The task is to find, among 12 crystals of space group Cm that contain phosphorus, a crystal whose bulk modulus is 134 GPa. A deviation of 1 GPa is allowed. The calculations use GFN1-xTB in tblite, one crystal after another. Start with what is known. Earlier calculations give the following volumes per atom for the candidates.

\begin{tabular}{lr}
\hline
candidate & volume per atom (Å³) \\
\hline
Al5GaSbP5 & 22.1 \\
Ga2AsP & 23.2 \\
Al3Ga3As4P2 & 22.4 \\
AlB5As2P4 & 13.7 \\
Al2Ga4SbAs2P3 & 23.3 \\
Al5InP6 & 22.3 \\
Al4In4P7N & 22.6 \\
Al2Ga5InP8 & 22.5 \\
Al2AsP & 21.5 \\
Al3Ga3As2P4 & 22.1 \\
Ga5InAs3P3 & 23.4 \\
In2AsP & 27.3 \\
\hline
\end{tabular}

Among crystals of space group Cm that contain phosphorus, a larger volume per atom mostly goes with a lower bulk modulus. This is known from earlier results, and it guides our choice.

1. For Al5InP6, the first candidate, we get 69 GPa.
2. We are too low. A crystal with a smaller volume per atom should help. AlB5As2P4 has 13.7 Å³ and gives 134 GPa.

This crystal is the one we were looking for.